To identify which of 8 crystals of space group Cmmm that contain aluminium had a product of resistivity and mean free path of 10.295 ×10⁻¹⁶ Ω m² within 0.300 ×10⁻¹⁶ Ω m², the candidates were calculated individually with r2SCAN in the unnamed code. The table below gives the volume per atom of every candidate, as known from previous calculations.

```
candidate  volume per atom (Å³)
Al3CuRu2                 13.107
Al3PtRu2                 13.473
TiAl3                    15.965
Al3Cu                    14.662
Al3RhRu2                 13.225
Al3Ag                    16.339
Al3NiRu2                 12.785
V5Al                     13.572
```

Among crystals of space group Cmmm that contain aluminium, a larger volume per atom had been found mostly to go with a smaller product of resistivity and mean free path in earlier results. The search made use of this trend.

For Al3NiRu2, the first candidate, the calculated product of resistivity and mean free path was 15.104 ×10⁻¹⁶ Ω m². Being too high, the result led to the choice of V5Al, a crystal with a larger volume per atom of 13.572 Å³, which yielded 10.368 ×10⁻¹⁶ Ω m². This crystal matched the target of 10.295 ×10⁻¹⁶ Ω m², and the search ended after two runs.